## The maximum zone-centre phonon frequency without LO shift of MgZnO2 (R-3m) as a function of biaxial strain in the (0001) plane

We want to find the biaxial strain in the (0001) plane at which MgZnO2 (R-3m) has a maximum zone-centre phonon frequency without LO shift of 563.33 cm⁻¹, to within 2.00 cm⁻¹. The calculations use PBEsol in VASP. Keep in mind that the runs are limited to -4.5, -3, -1.5 and 0 %.

At 0 %, the first result is 534.73 cm⁻¹. We started at the edge of the range and landed too low. From here the search can only go one way, so we try −1.5 %. This gives 548.98 cm⁻¹.

Going by a straight line through the two latest runs, the target sits at about −3.0 %. We run at −3 % and obtain 563.89 cm⁻¹. This lands close enough to 563.33 cm⁻¹, and we stop.

The table below lists all the runs described above, in the order they were made.

| strain (%) | max. phonon at Γ, no LO shift (cm⁻¹) |
|---|---|
| 0 | 534.73 |
| −1.5 | 548.98 |
| −3 | 563.89 |